This example shows how to search for the share of Ba replaced by Pb that brings the band gap of BaTe (rock salt) to 1.4 eV, within 0.1 eV. Each run is a PBEsol calculation in VASP 6.6.1. You cannot pick any setting you like, though. A run can be carried out at 0, 25, 50, 75 and 100 % only.

We begin at 25 %, which gives 1.1 eV. We are below the target, and we cannot tell from one result which way to go. A run at 50 % gives 1.0 eV. We moved in the wrong direction. Going to the other side, at 0 %, gives 1.5 eV. This lies within the tolerance, so the search is finished after three runs.